Using PBEsol in VASP, I vary the biaxial strain in the (0001) plane until the volume per atom of Ti4AlN3 (P6_3/mmc) is 10.67 Å³ to within 0.04 Å³. I can only run the calculations at -2.4, -1.2, 0, +1.2 and +2.4 %.

Run 1 at 0 %: 11.07 Å³. Result is too high. From physics, stretching a crystal usually gives it more volume. Next I ran −1.2 %, and it gave 10.88 Å³. A straight line through the last two runs reaches the target at about −2.5 %. The nearest setting available is −2.4 %, which gives 10.69 Å³. This is within tolerance, so the search ends after three runs.

Below is each run I described above, listed in the order of running.

```
strain (%)  volume per atom (Å³)
0                          11.07
−1.2                       10.88
−2.4                       10.69
```